**Finding a crystal with a set minimum direct gap among crystals of three elements**

We have 10 crystals of three elements and want one with a minimum direct gap of 3.8 eV, allowing 0.1 eV. Calculations with PBE in VASP 6.6.1 are made for one candidate at a time. The formation energy of each candidate is known from earlier calculations and is listed below.

| candidate | structure | formation energy (eV/atom) |
|---|---|---|
| ZrHfO4 | P4/nbm | -3.454 |
| Mg2ZnS3 | Immm | -1.108 |
| YH3O3 | P6_3/m | -1.954 |
| InBN2 | P-4m2 | 0.065 |
| ZrHfO4 | P4/mmm | -3.433 |
| RbGeBr3 | cubic perovskite | -1.158 |
| In3BP4 | Pm | -0.032 |
| Rb3VSe4 | I-42m | -0.975 |
| Sc4InN5 | C2/m | -1.444 |
| YAl5N6 | R32 | -1.238 |

To choose the next candidate, we use a trend seen in earlier results for crystals of three elements: where the formation energy is higher, the minimum direct gap is mostly smaller.

First we calculate InBN2 and find 0.7 eV. Since we are below the target, we choose a crystal with a lower formation energy. ZrHfO4 (P4/mmm), at -3.433 eV/atom, gives 3.4 eV. Too low, then, and so the next candidate should have a lower formation energy. We take ZrHfO4 (P4/nbm) (-3.454 eV/atom) and find 3.9 eV. This crystal meets the requirement, which completes the search.